The question here is which of 12 crystals of space group Pm-3m has an effective hole mass of 1.394 mₑ, to within 0.070 mₑ. We calculate the effective hole mass for one candidate at a time with r2SCAN in the unnamed plane-wave code.

The band gap of each candidate is already known from earlier calculations and is listed below.

```
candidate  band gap (eV)
Cs3RbF4             6.00
K4ICl3              5.21
BaSr3O4             2.93
Sr3VO4              2.29
CeZr3O8             2.42
Cs3RbH4             2.20
Sr4Te3S             2.29
CaZn3F8             4.62
Sr3PbO4             1.85
Na3LiH4             4.11
YAl3N4              2.18
Sr4TeS3             2.64
```

Previous results for crystals of space group Pm-3m point to a trend: a larger band gap mostly comes with a larger effective hole mass. The search follows this trend. For Cs3RbF4, the first candidate, the calculated effective hole mass is 1.883 mₑ. The result is too high. Choosing a smaller band gap, we take K4ICl3, whose band gap is 5.21 eV, and get 1.371 mₑ. This is the crystal we were looking for, so the search ends here.